We look for a crystal with a band gap of 5.8 eV, within 0.1 eV, among 9 crystals of space group P2/m that contain chlorine, calculating one candidate after another with HSE06@PBE in GPAW. Before any of these values were calculated, the structures were relaxed using PBE+D3(BJ).

The candidates and their known values of mean atomic mass are these:

| candidate | mean atomic mass (u) |
|---|---|
| CaZnCl4 | 41.2 |
| MgCdCl4 | 46.4 |
| CaMgCl4 | 34.4 |
| CaCdCl4 | 49.0 |
| Mg2Br3Cl | 54.0 |
| Ga2Te2ICl | 92.8 |
| ZnCdCl4 | 53.3 |
| MgZnCl4 | 38.6 |
| CaMgCd2Cl8 | 47.7 |

For crystals of space group P2/m that contain chlorine, past results indicate that the mean atomic mass and the band gap tend to move in opposite directions. A higher mean atomic mass therefore points to a smaller band gap, which informs the next choice.

The search opens with CaZnCl4, and the result is 5.2 eV. Too low, so we turn to a lower mean atomic mass, choosing CaMgCl4 (34.4 u), which gives 6.4 eV. A straight line through the last two results puts the target at a mean atomic mass of about 37.8 u. The nearest of the remaining candidates is MgZnCl4, at 38.6 u, and it gives 5.8 eV. That settles it: this is the crystal that meets the target of 5.8 eV.